Using GPAW at the rSCAN level, we looked for a crystal among 10 crystals that contain niobium whose mean nearest-neighbour distance is 1.961 Å, within 0.030 Å, one calculation at a time. The candidates with their known mean atomic mass:

| candidate | structure | mean atomic mass (u) |
|---|---|---|
| NbV2N3 | P-6 | 39 |
| NbCu3Te4 | P-43m | 99 |
| NbWMo2 | Heusler | 117 |
| LaScNb2O8 | I-4 | 41 |
| NbIrRu2 | Heusler | 122 |
| NbAs | WC type | 84 |
| NbFeBi | half-Heusler | 119 |
| NbC | rock salt | 52 |
| Nb6AlGa | Pm-3 | 82 |
| Ta3Nb3As4C2 | P-3m1 | 95 |

The choice is guided by earlier results for crystals that contain niobium: in these, a higher mean atomic mass usually comes with a larger mean nearest-neighbour distance.

1. For NbAs, the first candidate, the mean nearest-neighbour distance is 2.624 Å.
2. The value is too high, so the next candidate, LaScNb2O8, has a lower mean atomic mass (41 u). It yields 1.941 Å.

LaScNb2O8 gives 1.941 Å, close enough to 1.961 Å.